This experiment determines, with SevenNet-0 in SevenNet 0.13.0, the pressure at which MgO (P6_3/mmc) has a lattice parameter a within 0.006 Å of 3.454 Å. No setting other than 0, 4, 8, 12 and 16 GPa can be used in the runs.

First setting: 12 GPa. Result: 3.422 Å. The current result is too low. It is known that pressure usually shortens the lattice parameters, so the search moves to 4 GPa, where the value is 3.483 Å. A straight line through the last two runs reaches the target at about 7.8 GPa. The nearest available setting is 8 GPa, which gives 3.451 Å. This is within the tolerance, and the search ends.

The runs described above are listed below in the order in which they were carried out.

| pressure (GPa) | a (Å) |
|---|---|
| 12 | 3.422 |
| 4 | 3.483 |
| 8 | 3.451 |